Here we have 12 crystals of space group C2/c, and we look for one with a band gap of 1.51 eV, within 0.10 eV. The band gap is calculated for one candidate at a time with PBE in CP2K. From earlier calculations we already know the formation energy of each candidate. Here they are:

| candidate | formation energy (eV/atom) |
|---|---|
| Li6Hf2Se7 | -1.278 |
| CaAl4O7 | -3.010 |
| CaGa4O7 | -2.036 |
| CuSbS2 | -0.207 |
| NaVO3 | -2.319 |
| LiTaGeO5 | -2.326 |
| Pb3TeSe2 | -0.501 |
| BiVO4 | -1.746 |
| BiSbO4 | -1.158 |
| Hg2As3I | -0.123 |
| LiNbSe3 | -0.753 |
| MgSiO3 | -2.691 |

We can use a trend seen in earlier results for crystals of space group C2/c. Those with a higher formation energy mostly have a smaller band gap, which tells us where to look.

1. We start with NaVO3. Its band gap comes out as 3.16 eV.
2. That is too high, so next we try a crystal with a higher formation energy: Li6Hf2Se7, whose formation energy is -1.278 eV/atom. It gives 1.57 eV.

So this is the crystal we were looking for, and the search stops here after two runs.